Which of the crystals of space group P4/nmm that contain silicon has the wanted bulk modulus?

The task is to find, among 13 crystals of space group P4/nmm that contain silicon, a crystal whose bulk modulus is 47 GPa to within 4 GPa. I run PET-OMAD-S calculations in UPET for one candidate after another. The table shows the mean nearest-neighbour distance of the candidates, taken from earlier calculations.

\begin{tabular}{lr}
\hline
candidate & mean nearest-neighbour distance (Å) \\
\hline
ZrSiS & 2.5861 \\
MgAlSi & 2.6420 \\
HfSiS & 2.5761 \\
HfSiSe & 2.6616 \\
NbAgSi2 & 2.6227 \\
LiBe2SiGe & 2.3612 \\
TiSiSe & 2.5675 \\
TaSiBi & 2.7276 \\
CaMgSi & 2.8423 \\
TaSiGe & 2.5964 \\
ZrSiO & 2.2295 \\
ZrSiSe & 2.6710 \\
TiAgSi2 & 2.6231 \\
\hline
\end{tabular}

Within crystals of space group P4/nmm that contain silicon, the earlier data show that a larger mean nearest-neighbour distance usually means a lower bulk modulus. This guides which crystal I look at next. I begin the search with ZrSiSe and obtain a bulk modulus of 109 GPa. Since the value is too high, I choose a crystal with a larger mean nearest-neighbour distance, namely CaMgSi at 2.8423 Å. Its result is 49 GPa. This crystal meets the requirement, so no further candidates need to be checked.